Which of 10 crystals of space group Imm2 has a volume per atom of 30.289 Å³, within 0.700 Å³? To find out, the volume per atom is calculated with MACE-MPA-0 in MACE for one candidate at a time.

The known values of the mean atomic mass for all candidates are collected in the table below.

| candidate | mean atomic mass (u) |
|---|---|
| GaIn2P3 | 65 |
| ZnCu3O4 | 40 |
| NaGaCuS3 | 42 |
| Mg2Zn3Te5 | 88 |
| Al4GaSb5 | 79 |
| NaAlCuS3 | 35 |
| Mg2Cd2SiGeO8 | 36 |
| TiNbP2 | 51 |
| ZrSi2GeO8 | 29 |
| NaInCuS3 | 50 |

Earlier results for crystals of space group Imm2 show that those with a higher mean atomic mass mostly have a larger volume per atom. We use this to guide the choice among the candidates.

The first candidate is NaAlCuS3. Its volume per atom is 18.456 Å³. The result lies below the target, and we therefore turn to a crystal with a higher mean atomic mass: GaIn2P3, whose mean atomic mass is 65 u. It gives 24.736 Å³. To raise the value, the next candidate is Al4GaSb5, with a higher mean atomic mass, namely 79 u. Its result is 29.887 Å³. This crystal therefore meets the target of 30.289 Å³ within the tolerance, and the search ends after three runs.